### Finding the biaxial strain in the (0001) plane that gives InAlSb2 (R3m) a chosen minimum direct gap

The question here is at which biaxial strain in the (0001) plane the minimum direct gap of InAlSb2 (R3m) comes to 0.43 eV, to within 0.01 eV. Calculations with PBEsol in VASP are used to find it. Keep in mind that runs are possible at -0.75, 0, +0.75 and +1.5 % and at no other settings.

At 0 %, the first calculation yields 0.40 eV. Since the result is too low and one run does not show which way to move, a second run follows at +1.5 %. It yields 0.33 eV. Fitting a straight line to the last two points, we expect the target at roughly -0.64 %. The closest available choice, -0.75 %, yields 0.43 eV. This value is close enough to the target, so the search is finished.